The goal is to find the biaxial strain in the (0001) plane that brings the strain normal to the plane of ZrTi3N4 (R-3m) to -0.6 %, with a tolerance of 0.1 %. Each run is a GFN1-xTB calculation in tblite. You can only run the calculation at the following settings: -1.6, -0.8, +0.8 and +1.6 %.

Our first run is at +1.6 %. The result is -1.1 %.

The current value is too low. We know that a crystal that is stretched in a plane usually gets thinner across it. That points to +0.8 % as the next setting, and it gives -0.6 %. That meets the target of -0.6 % within the tolerance, and the search ends.